For TaMnGe4 (C2/m), we look for the strain along [010] under uniaxial stress that brings the volume per atom to 15.549 Å³, within 0.010 Å³. The runs are done with PET-OMat-S in UPET 0.3.1. Runs can only be done at -1.2, 0, +1.2 and +2.4 %. Nothing in between is available.

The first run, at 0 %, gives 15.360 Å³.
The value so far is too low. Since stretching a crystal usually gives it more volume, the next run moves to +1.2 %, which gives 15.468 Å³.
A straight line through the two latest runs crosses the target at about +2.1 %. The run at +2.4 %, nearest to this, gives 15.555 Å³.
This lies within the tolerance, and the search ends.